This search looked for a Debye temperature of 313.2 K, within 20.0 K, among 14 crystals of space group P3m1. The Debye temperature was computed candidate by candidate with r2SCAN in VASP.

Each candidate's mean nearest-neighbour distance, as obtained in earlier calculations, is given in the following table.

<table>
<tr><th>candidate</th><th>mean nearest-neighbour distance (Å)</th></tr>
<tr><td>YScInN3</td><td>2.32</td></tr>
<tr><td>ScGa2N3</td><td>1.97</td></tr>
<tr><td>Sn3TeSeS</td><td>2.91</td></tr>
<tr><td>Cd2TeSe</td><td>2.71</td></tr>
<tr><td>Pb3TeSeS</td><td>3.08</td></tr>
<tr><td>SrAlGeH</td><td>2.12</td></tr>
<tr><td>Ge3TeSeS</td><td>2.65</td></tr>
<tr><td>AlBN2</td><td>1.64</td></tr>
<tr><td>MgCdHgSe3</td><td>2.62</td></tr>
<tr><td>In2AsP</td><td>2.58</td></tr>
<tr><td>AlGaInSb3</td><td>2.69</td></tr>
<tr><td>AlAgS2</td><td>2.41</td></tr>
<tr><td>GdLuO3</td><td>2.27</td></tr>
<tr><td>GaIn2AsP2</td><td>2.47</td></tr>
</table>

Earlier results for crystals of space group P3m1 showed that those with a larger mean nearest-neighbour distance mostly had a lower Debye temperature. This trend guided the choice of candidates.

First, AlGaInSb3 was calculated. Its Debye temperature came out as 246.8 K. Since the value fell short of the target, In2AsP was chosen for its smaller mean nearest-neighbour distance of 2.58 Å. Its result was 272.3 K. From the last two points, a straight line gave about 2.40 Å for the mean nearest-neighbour distance at the target. AlAgS2, with 2.41 Å, was nearest among those left and gave 350.2 K. A linear estimate from the last two results placed the target near a mean nearest-neighbour distance of 2.49 Å. The closest candidate left was GaIn2AsP2, at 2.47 Å, which gave 317.2 K. The match was found here, after four runs.